**Finding the biaxial strain in the (001) plane at which AlGa3In4N8 (P-4) reaches a target density**

To find the biaxial strain in the (001) plane that gives AlGa3In4N8 (P-4) a density of 6.33 g/cm³ (within 0.01 g/cm³), I ran a series of PBEsol calculations in VASP. Of all the settings one might want, only 0, +1, +2 and +3 % can actually be computed.

At 0 % the result is 6.37 g/cm³. The value so far is too high. Since stretching a crystal usually lowers its density, the next setting to try is +2 %, which gives 6.28 g/cm³. Drawing a straight line through the last two points puts the target near +0.9 %. I used +1 %, the closest available setting, and got 6.32 g/cm³. That is within tolerance of the target, so the search stops here.